**Finding the biaxial strain in the (0001) plane that gives Si7Ge (R3m) a target in-plane stress**

To find the biaxial strain in the (0001) plane at which Si7Ge (R3m) has an in-plane stress of −3.629 GPa (within 0.300 GPa), I ran a series of Tersoff calculations in LAMMPS 22 Jul 2025. Runs are possible at -1.6, -0.8, +0.8 and +1.6 % and at no other settings.

At +1.6 %, the calculation gives 3.270 GPa. At this point the result is too high. It is known that more stretching needs more tensile stress, so the search moves to −0.8 %. This gives −1.668 GPa. Drawing a straight line through the two most recent points puts the target near −1.75 %, so the next run is at −1.6 %, the closest setting available, and it yields −3.450 GPa. This agrees with −3.629 GPa within the tolerance, so no further runs are needed.